### Which share of Al replaced by Ga gives AlInAs2 (P-4m2) the wanted density

Here I determine the share of Al replaced by Ga at which AlInAs2 (P-4m2) reaches a density of 4.784 g/cm³, within 0.030 g/cm³, by calculation with PBEsol in GPAW 26.7.0. I can only carry out calculations at 0, 25, 50, 75 and 100 % and at no other setting.

My first calculation is at 75 %, and the result is 5.283 g/cm³. This is too high, and one run does not tell me which way to go, so I try 50 %. It gives 5.117 g/cm³. That moved toward the target but fell short. I continue to 25 % and get 4.948 g/cm³. The straight line through the last two runs crosses the target at about 1 %. I therefore calculate at 0 %, the nearest setting, which yields 4.780 g/cm³. The result lies within the tolerance, and I end the search.